The question is at which pressure the lattice parameter a of WMoS4 (P-6m2) equals 3.1271 Å, to within 0.0020 Å. It is answered by PBE+D3(BJ) calculations carried out in VASP. Runs are available only at the following settings: 0, 1.5, 3 and 6 GPa.

Run 1, at 0 GPa: 3.1509 Å. The current result is too high. It is known that pressure usually shortens the lattice parameters. Accordingly, 1.5 GPa is chosen next. Result: 3.1379 Å. From a linear estimate the target lies at about 2.7 GPa. At 3 GPa, the nearest available setting, the value is 3.1258 Å. The search is terminated: the tolerance is satisfied after three runs.